**A search over strain along [001] under uniaxial stress for a chosen volume per atom of MgSiP2 (I-42d)**

The aim was to find the strain along [001] under uniaxial stress at which the volume per atom of MgSiP2 (I-42d) reached 20.597 Å³, within 0.009 Å³. This was done with SCAN calculations in VASP. Runs were possible at -1.6, -0.8, 0, +0.8 and +1.6 % and at no intermediate or further settings.

The first value obtained, at 0 %, was 20.691 Å³. The value so far was too high. Since stretching a crystal usually gives it more volume, the next run used -1.6 %, which gave 20.598 Å³. Since this fell within the tolerance, the search stopped after two runs.